# Searching among films that contain rhodium for a crystal with a chosen net spin moment per atom

This search looks among 16 films that contain rhodium for a net spin moment per atom of 1.18 μB within 0.07 μB. Each candidate is calculated in turn with PBE in GPAW. Listed here is density of states near the Fermi level for the candidates, as found in earlier calculations.

| candidate | crystal structure | film | DOS within 0.2 eV of the Fermi level (states/eV per atom) |
|---|---|---|---|
| Co2Rh(10-10) | CdI2 type | 9.0 Å | 1.30 |
| FeRh2(001) | – | 12 Å, Fe at the surface | 1.55 |
| CoRh2(11-20) | – | 8 Å, Co at the surface | 1.84 |
| FeRh(110) | CsCl type | 17.0 Å | 0.93 |
| Co2RhRu(110) | P4/mmm | 5.6 Å | 2.12 |
| PtRh(111) | – | 9 Å, Rh at the surface | 1.98 |
| Fe2CoRh(001) | Cmcm | 4.1 Å | 0.69 |
| CuRh2(101) | I4/mcm | 7.3 Å | 1.60 |
| NiRh2(001) | – | 12 Å, Ni at the surface | 1.65 |
| Fe2RhRu(110) | – | 8 Å, Rh at the surface | 1.48 |
| Co3Ni2RhIr2(100) | – | 10 Å, Rh at the surface | 1.30 |
| Co4Rh(10-10) | – | 11 Å, Rh at the surface | 1.01 |
| Co5Rh2(111) | – | 14 Å, Rh at the surface | 1.25 |
| FeRh2Sb(100) | I4/mmm | 6.1 Å | 0.92 |
| CoRhAs(010) | Pnma | 3.8 Å | 1.25 |
| CoRh(11-20) | R-3m | 7.9 Å | 1.46 |

For films that contain rhodium, earlier results indicate that net spin moment per atom mostly falls where density of states near the Fermi level is higher. The search uses this to pick candidates. A first calculation on Co4Rh(10-10) yields 1.52 μB. Since the result is too high, Co5Rh2(111) is chosen next for its higher density of states near the Fermi level of 1.25 states/eV per atom, and it gives 1.33 μB. Joining the last two results by a straight line gives a density of states near the Fermi level of about 1.44 states/eV per atom. CoRh(11-20), with 1.46 states/eV per atom, is nearest among those left and yields 1.23 μB. The search is complete after three runs, since this crystal meets the target.